This search goes through 11 crystals of space group Cmmm that contain palladium to find one with a longitudinal speed of sound of 5.87 km/s within 0.07 km/s. Candidates are calculated one by one using MACE-MPA-0 in MACE.

From earlier calculations we already know the mean nearest-neighbour distance of every candidate. The values are collected here:

```
candidate  mean nearest-neighbour distance (Å)
Fe4Co3Pd                                 2.484
CoNi2Pd                                  2.580
SrPd4Pt                                  2.785
Ni3Pd                                    2.575
LaNi4Pd                                  2.536
MnFePdPt                                 2.628
Ni3PdSi8                                 2.370
SrPd3Pt2                                 2.784
Co3Pd                                    2.578
LaNi2Pd3                                 2.660
LaNiPd4                                  2.695
```

We can use a trend from earlier results here. For crystals of space group Cmmm that contain palladium, those with a larger mean nearest-neighbour distance mostly have a lower longitudinal speed of sound.

1. The first candidate is LaNi2Pd3, and its longitudinal speed of sound comes out as 4.46 km/s.
2. We are below the target. The next crystal, Fe4Co3Pd, has a smaller mean nearest-neighbour distance (2.484 Å) and gives 5.88 km/s.

Its value is close enough to 5.87 km/s, which makes it the crystal we wanted. The search took two runs.